Goal: find the biaxial strain in its plane at which the mean nearest-neighbour distance of Ga3TeSeS (single layer) reaches 2.456 Å, within 0.002 Å. Calculations with r2SCAN in GPAW. The available settings are 0, +0.75, +1.5 and +3 %, and no others can be run.

Run 1: +1.5 %, result 2.449 Å.

As stretching a crystal usually moves its atoms apart, a value that is too low calls for a step toward +3 %. That run gives 2.461 Å.

No setting meets the target. +1.5 % and +3 % are neighbours, and 2.456 Å lies between their results, but neither result is within tolerance. The closest is +3 % at 2.461 Å. A straight line between the two results reaches 2.456 Å at about +2.38 %.